Tuning the effective electron mass of HfSi5N8 (Pm) by biaxial strain in the (001) plane

Using Quantum ESPRESSO 7.5 with PBEsol, we searched for the biaxial strain in the (001) plane that brought the effective electron mass of HfSi5N8 (Pm) to 0.767 mₑ, within a tolerance of 0.010 mₑ. Only the settings 0, +1.2, +2.4 and +3.6 % were available for the calculations.

At 0 %, the initial run resulted in 0.886 mₑ. With the first result too high at an end of the available range, all remaining candidates lay on a single side. +1.2 % was tried next and gave 0.770 mₑ. The result was accordingly accepted as matching the target of 0.767 mₑ, and the search was stopped.